**Which of the crystals that contain potassium has the wanted volume per atom?**

We have 11 crystals that contain potassium and want one with a volume per atom of 13.179 Å³, within 1.000 Å³. The volume per atom is calculated for one candidate at a time, with PBEsol using VASP 6.6.1.

Each candidate's mean atomic mass is known in advance. The values are as follows.

| candidate | mean atomic mass (u) |
|---|---|
| KLaScHfO6 (F-43m) | 49.74 |
| KCuS2 (Cmcm) | 41.69 |
| K3LaI6 (Fm-3m) | 101.76 |
| KNa3I4 (Pm-3m) | 76.96 |
| K2CuCl4 (P4/mmm) | 40.51 |
| CsKAgBiI6 (F-43m) | 125.03 |
| KBa4Sb3O (I4/mcm) | 107.74 |
| K2SrNiN6O12 (Fm-3) | 22.75 |
| K5Cd2As3 (I4/mmm) | 64.51 |
| RbK2Ti3P3Br6 (P-62m) | 58.64 |
| K2Be2SbAs (P-6m2) | 48.82 |

The choice is guided by earlier results for crystals that contain potassium. In these, a higher mean atomic mass mostly comes with a larger volume per atom.

The search starts with K3LaI6, which gives 51.719 Å³.

This is too high, so a crystal with a lower mean atomic mass comes next: K2SrNiN6O12, with 22.75 u. It gives 12.778 Å³.

This matches the target within the tolerance, so this crystal is the one we were looking for.